Target: formation energy of Al2Ga3N5 (Cm) equal to -0.84 eV/atom within 0.02 eV/atom, varying share of Ga replaced by In. Method PET-OMat-S+D3(BJ), code UPET. The setting can only take the values 0, 33.3, 66.7 and 100 %.

A first run at 66.7 % yields -0.71 eV/atom. Too high. With a single point the direction is unknown, so a second run at 100 %: -0.59 eV/atom. A straight-line estimate through the last two runs gives about 31 %. Running the nearest setting, 33.3 %, yields -0.84 eV/atom. The target was -0.84 eV/atom, and this result is within the tolerance, which ends the search.